This section searches for the pressure that gives Hf2TiVO8 (Pmm2) a mean nearest-neighbour distance of 1.955 Å, with a tolerance of 0.001 Å. All runs use PBEsol, as implemented in VASP. Calculations are available only at 0, 1.5, 3 and 4.5 GPa.

A first calculation at 0 GPa gives 1.962 Å. Given that pressure usually brings the atoms closer together and that the present value is too high, the next run uses 1.5 GPa. Its result is 1.959 Å.

A straight line through the two latest runs meets the target at roughly 3.5 GPa. The next run is therefore at 3 GPa, the nearest available setting, giving 1.955 Å. This run is within the tolerance, and the search concludes after three runs.